Target: a lattice parameter a of 4.1843 Å for La (bcc), within 0.0100 Å. The setting to vary is the pressure. All runs use r2SCAN in GPAW. Settings are fixed in advance. They are 0, 1, 2 and 4 GPa, and runs are possible at these only.

The first run is at 1 GPa. It gives 4.2046 Å.

So far the result is too high. Since pressure usually shortens the lattice parameters, the search moves to 2 GPa. That run gives 4.1556 Å.

The search ends without a match. The results for 1 GPa and 2 GPa bracket 4.1843 Å. No setting lies between them. Neither is close enough. The best is 1 GPa, which gives 4.2046 Å. A line through both results crosses the target near 1.4 GPa.